The task for LiBr (wurtzite) is to find the strain along [1-100] under uniaxial stress that brings its maximum zone-centre phonon frequency without LO shift to 341.58 cm⁻¹, within 0.70 cm⁻¹, using PBEsol calculations in VASP 6.6.1. We can run at -4.5, -3, -1.5 and 0 %, with nothing in between.

Starting point -4.5 % yields 343.64 cm⁻¹. With the starting run at the edge of the range and its value too high, all remaining candidates lie on one side. Result for -1.5 %: 336.57 cm⁻¹. The target should fall at about -3.6 %, going by a straight line through the last two runs. -3 % is the nearest available choice and gives 340.11 cm⁻¹. No setting meets the tolerance. -4.5 % and -3 % are neighbours and bracket 341.58 cm⁻¹, yet both miss. The nearer one is -3 %, with 340.11 cm⁻¹. Linear interpolation puts the target at roughly -3.6 %.